The goal is a volume per atom of 12.36 Å³ for Sr3HfTi2O9 (P4/mmm), within 0.05 Å³. The setting varied is the pressure. Calculations use PBE in the unnamed plane-wave code. Only the settings 0, 4, 8, 12 and 16 GPa are available for runs.

At 0 GPa, the first run gives 12.95 Å³. The value so far is too high. Since pressure lowers the volume per atom, the next setting is taken from the side this points to. That setting is 8 GPa. It gives 12.39 Å³. The target of 12.36 Å³ is reached within the tolerance. The search stops after two runs.